For ZnCdO2 (P3m1), the biaxial strain in the (0001) plane giving a minimum direct gap of 0.436 eV (within 0.004 eV) is determined by r2SCAN calculations in VASP. The calculations use structures relaxed with PBEsol. Only the settings -2, -1, 0, +1 and +2 % are accessible to the calculations.

At 0 %, the first run yields 0.401 eV.

The value is too low. With a single run the direction is unclear, so a second run is made at -1 %. It gives 0.379 eV.

A straight line through the last two runs reaches the target at about +1.6 %. The nearest available setting, +2 %, gives 0.438 eV.

With the target of 0.436 eV met within tolerance, no further run is needed. The search took three runs.

Summary of all runs in order of execution:

| strain (%) | minimum direct gap (eV) |
|---|---|
| 0 | 0.401 |
| -1 | 0.379 |
| 2 | 0.438 |